Pressure and the mean nearest-neighbour distance of Pd (fcc)

The aim of this series of runs is to find the pressure at which the mean nearest-neighbour distance of Pd (fcc) reaches 2.738 Å, within 0.004 Å. Each run is a PBE calculation in VASP 6.6.1. The settings available for runs are 0, 5, 10 and 20 GPa, and each run uses exactly one of them.

Starting at 0 GPa, the value obtained is 2.787 Å.

The result up to here was too high. Given that pressure usually brings the atoms closer together, the appropriate next setting was 5 GPa, and it gave 2.761 Å.

A linear estimate from the last two runs places the target near 9.4 GPa, so the next run is made at the nearest available setting, 10 GPa. It yields 2.739 Å.

The result falls within the tolerance around the target 2.738 Å, which ended the search after three runs.